The aim here is a transverse strain of 0.58 % for LiNbFeO4 (Imma), to within 0.08 %, by adjusting the strain along [100] under uniaxial stress. Each trial is a calculation with LDA in Quantum ESPRESSO. It helps to keep in mind that the calculations cover just -2.4, -1.2, +1.2 and +2.4 %, and nothing beyond these settings.

The search opens at +1.2 %, with a result of -0.37 %. It is known that a crystal that is stretched in one direction usually shrinks across it. Because the result obtained so far is too low, the next run uses -1.2 %, and it yields 0.35 %. A straight line through the last two runs reaches the target at about -2.0 %. The nearest available setting is -2.4 %, which gives 0.74 %. The search ends without a match. Between -2.4 % and -1.2 %, which sit next to each other among the available settings, the result passes through 0.58 %, but neither run lands close enough. Of the two, -2.4 % comes nearest, at 0.74 %. Interpolating in a straight line suggests the target would be reached at about -1.9 %.

A summary of all these runs, in the order in which they were made, is given in the table.

```
strain (%)  transverse strain (%)
1.2                         -0.37
-1.2                         0.35
-2.4                         0.74
```